Goal: the biaxial strain in the (001) plane that brings the in-plane stress of Au2Pb (cubic Laves) to 1.3 GPa, within 0.2 GPa. Each run is a calculation with EAM in LAMMPS. Runs are possible only at the following settings: -1.6, -0.8, +0.8 and +1.6 %.

At +0.8 % the result is 0.7 GPa.

The value so far is too low. Since more stretching needs more tensile stress, the next run moves to +1.6 %, which gives 1.4 GPa.

This lies within the tolerance of the target, so the search ends here.